The goal is a minimum optical phonon frequency of 66 cm⁻¹, within 5 cm⁻¹, found among 14 crystals of space group P3m1. The minimum optical phonon frequency of each candidate is calculated in turn with PBE in GPAW.

For reference, the table below gives the volume per atom of the candidates, taken from earlier calculations.

| candidate | volume per atom (Å³) |
|---|---|
| TaSiC2 | 12.443 |
| Ge2SnTe2Se | 28.185 |
| Si5GeC6 | 10.849 |
| Al2SbP | 25.182 |
| MgZn2CdS4 | 22.268 |
| Si2GeSn3 | 28.508 |
| AlWN2 | 11.301 |
| ZnHgSe2 | 27.058 |
| MgCdS2 | 24.459 |
| GaBSbAs | 20.228 |
| HgCdTe2 | 36.348 |
| WSiC2 | 11.714 |
| Al3Sb2As | 27.831 |
| HfMoC | 14.236 |

In earlier results for crystals of space group P3m1, the minimum optical phonon frequency was mostly lower where the volume per atom was larger. This helps decide which candidate to try.

We start with Al3Sb2As and get 47 cm⁻¹. That is too low, so next is a crystal with a smaller volume per atom. This is MgCdS2, at 24.459 Å³, and it gives 64 cm⁻¹. That matches 66 cm⁻¹ within the tolerance, so this is our crystal.